Goal: a strain normal to the plane of 0.7 % (within 0.1 %) for Zr3W3C5 (Cm), reached by changing the biaxial strain in the (001) plane. Calculations were done with r2SCAN in VASP. Runs were only possible at -2, -1, +1 and +2 %.

Starting at +1 %, we obtained -0.6 %. Because a crystal that is stretched in a plane usually gets thinner across it and the last result was too low, the next setting followed directly: -2 %. Its run gave 1.4 %.

Drawing a straight line through the last two results put the target near -1.0 %. The closest setting we could use was -1 %. It gave 0.7 %. This was close enough to 0.7 %, which ended the search after three runs.